Find the pressure for which the volume per atom of InPd (CsCl type) equals 16.42 Å³, within 0.05 Å³. The calculations use PET-OMAD-S and run in UPET. The runs can be done at 0, 3, 6 and 9 GPa. No other settings are possible.

At 3 GPa, the first calculation gives 16.75 Å³. The value so far is too high. We know that pressure lowers the volume per atom. So the next setting is 6 GPa, on the side this points to. It gives 16.42 Å³. This value is close enough to the target of 16.42 Å³. The search stops here.